Searching among crystals that contain hafnium for a given formation energy

The target is a formation energy of -0.72 eV/atom, within 0.10 eV/atom, among 10 crystals that contain hafnium. Each candidate is calculated separately with PBEsol in VASP 6.6.1. The volume per atom of the candidates, taken from earlier calculations, is listed below.

| candidate | structure | volume per atom (Å³) |
|---|---|---|
| Hf4ZnSn | C2/m | 20.134 |
| ZrHf2SiO8 | Amm2 | 10.592 |
| Sr3HfNb2O9 | P-3m1 | 13.222 |
| HfTiW2N4O4 | Cm | 13.128 |
| MgZr2Hf | Pmm2 | 21.864 |
| SrHfZn4Sb4 | P2/m | 23.101 |
| HfGaPd2 | Heusler | 15.888 |
| ZrHf2NbO8 | Cmmm | 12.294 |
| Hf3VSi4Ge4 | C222 | 15.698 |
| Ba2Zr2Hf3O12 | R-3 | 13.819 |

For crystals that contain hafnium, earlier results link a larger volume per atom to a higher formation energy in most cases, which guides the choice of candidate.

Calculated first, SrHfZn4Sb4 gives -0.21 eV/atom.

This is more than the target, which points toward a smaller volume per atom. MgZr2Hf, with 21.864 Å³, gives 0.09 eV/atom.

Against the rule of thumb, MgZr2Hf moved the result away from the target. The volume per atom alone does not decide, and the search continues. A smaller volume per atom should lower the result. Candidate HfGaPd2 (15.888 Å³) gives -0.76 eV/atom.

The search therefore ends here with the crystal sought.